Problem: find the strain along [100] under uniaxial stress for which the calculated volume per atom of Si2GeO6 (C2) lies within 0.02 Å³ of 13.93 Å³. Method: rigid-ion Morse, in LAMMPS 22 Jul 2025. Only the following settings are available for runs: -2.4, -1.2, 0, +1.2 and +2.4 %.

At 0 %, the starting point, the result is 13.74 Å³.

Here stretching a crystal usually gives it more volume. With the value so far too low, that places the next run at +2.4 %, and the result there is 13.94 Å³.

This is within the tolerance, so +2.4 % is our answer, with a value of 13.94 Å³ after two runs.

For the exact value of 13.93 Å³, interpolation between the runs gives a setting of about +2.28 %.